**Search for a target mean nearest-neighbour distance among crystals of space group Pm-3m**

The aim is to identify, among 12 crystals of space group Pm-3m, a crystal whose mean nearest-neighbour distance is 2.932 Å to within 0.030 Å. Candidates are calculated one after another with PBE using VASP 6.6.1.

The following table gives the known mean atomic mass for all candidates.

\begin{tabular}{lr}
\hline
candidate & mean atomic mass (u) \\
\hline
Na3TlTe3 & 93.7 \\
Sr3CdF8 & 43.9 \\
Ca3CdF8 & 32.1 \\
Y3PbC & 97.2 \\
Mg3CdF8 & 28.1 \\
ZrHf3N4 & 85.3 \\
Ru3GaC & 77.0 \\
TiTa3P4 & 89.3 \\
Ti3TlC & 72.0 \\
Gd3TiC & 106.3 \\
Sc3CdC & 51.9 \\
Cd3PbSe4 & 107.5 \\
\hline
\end{tabular}

The choice of candidate is guided by earlier results for crystals of space group Pm-3m: where the mean atomic mass is higher, the mean nearest-neighbour distance is mostly larger as well.

1. TiTa3P4 is taken first. Its mean nearest-neighbour distance comes out as 2.524 Å.
2. Too low, so the search moves to a higher mean atomic mass. Cd3PbSe4, with 107.5 u, gives 2.935 Å.

The result is close enough to 2.932 Å, so this is the crystal that was looked for. The search took two runs.